Here's a search for the pressure at which TaW2Mo2C5 (P3m1) has a mean nearest-neighbour distance of 2.1971 Å (tolerance 0.0006 Å). All runs are PET-OMat-S, done in UPET 0.3.1. For reference, the setup only allows runs at 0, 1.5, 3, 4.5 and 6 GPa.

First run: 0 GPa, giving 2.2001 Å.

As the value is too high and pressure usually brings the atoms closer together, the search shifts to 3 GPa. That run gave 2.1942 Å.

The linear estimate from the last two runs is about 1.5 GPa. I used the nearest available setting, 1.5 GPa, and got 2.1971 Å.

That's within the tolerance, so the search is done.